Tuning the density of HfTi3O8 (Pmmm) by means of the strain along [010] under uniaxial stress

This workflow searches for the strain along [010] under uniaxial stress that brings the density of HfTi3O8 (Pmmm) to 5.839 g/cm³ (tolerance 0.006 g/cm³). Each run is a PET-OMAD-S+D3(BJ) calculation in UPET. The workflow supports runs at the following settings only: -0.8, 0, +0.8 and +1.6 %.

The first run, at +1.6 %, gives 5.757 g/cm³.

Because stretching a crystal usually lowers its density and the current value is too low, the workflow selects +0.8 % as the next setting. It returns 5.790 g/cm³.

The change was in the right direction but too small, so we go further, to -0.8 %, which yields 5.854 g/cm³.

The target is enclosed by the results at -0.8 % and +0.8 %. An intermediate setting, 0 %, returns 5.822 g/cm³.

As the neighbouring settings -0.8 % and 0 % bracket 5.839 g/cm³ but both miss the tolerance, the search closes without a result. The nearest value is 5.854 g/cm³, obtained at -0.8 %, and a straight line between the two results meets the target at approximately -0.43 %.